## Finding the pressure that gives BaTiO3 (P4mm) the wanted minimum direct gap

Goal: the pressure that brings the minimum direct gap of BaTiO3 (P4mm) to 3.55 eV, within 0.01 eV. Each run is a calculation with HSE06 in VASP. The structures used here come from earlier relaxations with PBEsol. Runs are possible only at the following settings: 0, 2, 4 and 8 GPa.

I start at 0 GPa, which gives 3.61 eV.

The starting point was the extreme setting, and the value it produced was too high. Because no setting lies further out, the remaining candidates are all on one side. Running 4 GPa gives 3.49 eV.

Linearly, the last two runs point to about 2.0 GPa. The run at 2 GPa, as close as the settings allow, gives 3.55 eV.

This lies within the tolerance of the target, so the search ends here.